For Al2AsP (R3m), the biaxial strain in the (0001) plane is sought at which the density equals 3.129 g/cm³ within a tolerance of 0.007 g/cm³. The calculations use GFN1-xTB in tblite. At settings other than -1.5, -0.75, 0, +0.75 and +1.5 %, no runs could be done.

A first run is made at 0 %. It gives 3.094 g/cm³.

The current result is too low, and stretching a crystal usually lowers its density. This fixes the side on which the next setting is chosen. At -0.75 % the calculation gives 3.127 g/cm³.

The deviation from the target is now within the tolerance, and the search is concluded.